A target surface energy of 0.952 J/m², with a tolerance of 0.004 J/m², is set for Al (P6_3/mmc). The required thickness of a film with (0001) faces is located by calculations with r2SCAN in GPAW. The available settings are limited to 4.6, 6.9, 11.6 and 16.2 Å.

At 11.6 Å, a value of 0.935 J/m² is obtained in the first run.

This is too low, and one run does not show which way to go, so a second run is made at 4.6 Å. It gives 0.865 J/m².

The direction of the last step was incorrect. A run on the opposite side, at 16.2 Å, gives 0.954 J/m².

This lies within the tolerance of the target, and the search is stopped here.